The task in this entry is to find the share of I replaced by Br at which the lattice parameter a of Zn2PI (P3m1) comes to 3.9666 Å, with a tolerance of 0.0030 Å. I use PBEsol in VASP 6.6.1. Calculations can be done at 0, 33.3, 66.7 and 100 % and at no other settings.

I start at 0 % and obtain 4.0286 Å. The first run used a setting at one end of the available range, and its result was too high. Only the settings on one side of it are left, so I run 33.3 % next. It gives 4.0047 Å.

The linear estimate through the last two points is 86 %. Taking the nearest available setting, 100 %, I obtain 3.9663 Å. So 100 % is the answer, with 3.9663 Å, reached in three runs.

All runs mentioned above appear in the following table in the order of their making.

| share replaced (%) | a (Å) |
|---|---|
| 0 | 4.0286 |
| 33.3 | 4.0047 |
| 100 | 3.9663 |